### Finding the share of In replaced by Al at which Ga2In6Te3Se5 (Pm) reaches the wanted maximum zone-centre vibration frequency

I search for the share of In replaced by Al that gives Ga2In6Te3Se5 (Pm) a maximum zone-centre vibration frequency of 348.11 cm⁻¹, within 0.80 cm⁻¹. The runs use MACE-MPA-0+D3(BJ) in MACE 0.3.16. The available runs cover 16.7, 66.7, 83.3 and 100 %, with nothing in between.

I start at 16.7 % and get 346.45 cm⁻¹. A value below the target came from the very first run, which used an extreme setting. Only the settings on the opposite side are left, and 83.3 % is tried next, giving 397.35 cm⁻¹. The results at 16.7 % and 83.3 % lie on either side of the target, so 66.7 % is next. It gives 348.51 cm⁻¹. This meets the target 348.11 cm⁻¹ within the tolerance, so no further runs are needed. Interpolating between the results, I estimate exactly 348.11 cm⁻¹ at about 57.0 %.